The goal is a density of 7.757 g/cm³ for CoPdSi2 (P2_1), with a tolerance of 0.004 g/cm³. We vary the strain along [100] under uniaxial stress and calculate each case with LDA in SIESTA 5.4.2. Not every setting can be computed. The runs are limited to -2.4, -1.2, 0, +1.2 and +2.4 %.

The first run, at +1.2 %, gives 7.692 g/cm³. Here the result is too low. Since stretching a crystal usually lowers its density, we can tell where to look rather than guess. The next run uses -1.2 %, and it yields 7.736 g/cm³. A linear estimate from the last two runs puts the target at about -2.3 %. The closest setting we can use is -2.4 %, and it gives 7.755 g/cm³. We are now within the tolerance, and the search is complete.